Here the aim was a density of states near the Fermi level of 1.267 states/eV per atom, within 0.040 states/eV per atom, among 11 films with (100) faces that contain nickel. Each candidate was calculated in turn at the PBEsol level in the unnamed plane-wave code. For each candidate, the table below lists the mean nearest-neighbour distance from earlier calculations.

```
candidate      crystal structure   film  mean nearest-neighbour distance (Å)
NiPtSiGe(100)             Pmn2_1  3.5 Å                               2.3573
YNi2Si2(100)              I4/mmm  7.9 Å                               2.3654
InNiPdSb(100)             Pmn2_1  3.6 Å                               2.4655
Ti2InNi2(100)           P4_2/mnm  3.4 Å                               2.4135
Co2NiSi6(100)             I4/mmm  5.6 Å                               2.2838
Ni3Sn(100)                  Pmmn  4.2 Å                               2.4845
NiPdGe2(100)              Pmn2_1  8.8 Å                               2.3746
Nb2Ni(100)                I4/mcm  6.2 Å                               2.4937
Fe3CoNi3(100)               Imm2  4.9 Å                               2.3810
YNi2B2C(100)              I4/mmm  5.3 Å                               1.8195
Fe5Ni2(100)                 C2/m  4.1 Å                               2.3637
```

The choice of the next candidate was based on earlier results for films with (100) faces that contain nickel, in which a larger mean nearest-neighbour distance mostly accompanies a higher density of states near the Fermi level.

1. Starting with Nb2Ni(100), we obtain a density of states near the Fermi level of 1.473 states/eV per atom.
2. With the value above the target, we turned to Ti2InNi2(100), whose mean nearest-neighbour distance is smaller at 2.4135 Å, giving 1.279 states/eV per atom.

The search among crystals stopped here, with the sought crystal identified after two runs.